Our target is a density of 6.88 g/cm³ for SrTi2PbO6 (P4/mmm), with a tolerance of 0.02 g/cm³. The setting we vary is the biaxial strain in the (001) plane, and each run uses PET-OMAD-S in UPET 0.3.1. The available settings are -2.4, -1.2, 0, +1.2 and +2.4 %. Calculations at any other setting cannot be requested.

The search begins with a run at 0 %, which gives 6.79 g/cm³. So far the result is too low, and stretching a crystal usually lowers its density. The search therefore moves to −2.4 %, on the side that corrects this, and obtains 7.00 g/cm³. The linear estimate from the last two runs is about −1.0 %, so the next run is at −1.2 %, the nearest available setting. It gives 6.89 g/cm³. This meets the target within the tolerance, and the search is complete after three runs.

Here is the full list of runs, kept in the same order as they were made.

| strain (%) | density (g/cm³) |
|---|---|
| 0 | 6.79 |
| −2.4 | 7.00 |
| −1.2 | 6.89 |